At which thickness of a film with (100) faces does RbGaF4 (I-4m2) have a mean nearest-neighbour distance of 2.0341 Å, within 0.0040 Å? The calculations below, done with LDA in GPAW, answer this. We can only run the calculations at 3.7, 7.4, 11.1 and 14.8 Å.

Run one, at 7.4 Å: 1.9915 Å.
Too low. One point does not tell which way to move, so the next run is at 3.7 Å and gives 2.0334 Å.
That is within the tolerance of the target, so the search ends here.